Setting the maximum zone-centre phonon frequency without LO shift of Ba2HfTiO6 (P4/mmm) with the biaxial strain in the (001) plane: a worked example

Which biaxial strain in the (001) plane gives Ba2HfTiO6 (P4/mmm) a maximum zone-centre phonon frequency without LO shift of 696.6 cm⁻¹? We accept any result within 2.0 cm⁻¹. To find out, we run PBEsol calculations in the unnamed code. Only the following settings can be chosen for a run: -1.5, -0.75, 0, +0.75 and +1.5 %.

Let us start with 0 %. The result is 708.5 cm⁻¹. The target is lower than this. With only one run, the direction is unknown. So we also calculate at -1.5 %, which yields 685.4 cm⁻¹. Let us use a straight line through the last two results. It suggests about -0.77 %. The closest setting we can run is -0.75 %. The result there is 697.1 cm⁻¹. This value lies within the tolerance. The search ends after three runs.